# Adjustment of pressure to set the volume per atom of Ta3VO10 (Pm)

Target: a volume per atom of 11.9 Å³ for Ta3VO10 (Pm), to within 0.1 Å³. Variable: pressure. Calculations: PBEsol+U, SIESTA 5.4.2. Calculations are available only at 0, 3, 6 and 12 GPa.

The search begins at 0 GPa with a result of 13.2 Å³. The result is too high. The next setting, 3 GPa, was taken on the side indicated by the fact that pressure lowers the volume per atom. It gave 12.9 Å³. A straight line through the last two runs reaches the target at about 13.0 GPa. The nearest available setting is 12 GPa, which gives 11.9 Å³. The deviation from the target 11.9 Å³ is within the tolerance, so the search stops here.